For ScAl2GaN4 (P-42m), we look for the biaxial strain in the (001) plane at which the mean nearest-neighbour distance equals 1.9695 Å to within 0.0010 Å. Each run uses PW91 in VASP. Calculations can be done at 0, +1.2, +2.4 and +3.6 % only, which sets the resolution of the answer.

Starting from +1.2 %, the calculation returns 1.9576 Å. The value so far is too low. Since stretching a crystal usually moves its atoms apart, the next run moves to +3.6 %. It gives 1.9701 Å.

This is within the tolerance, so the search stops here. The runs suggest that exactly 1.9695 Å corresponds to about +3.48 %.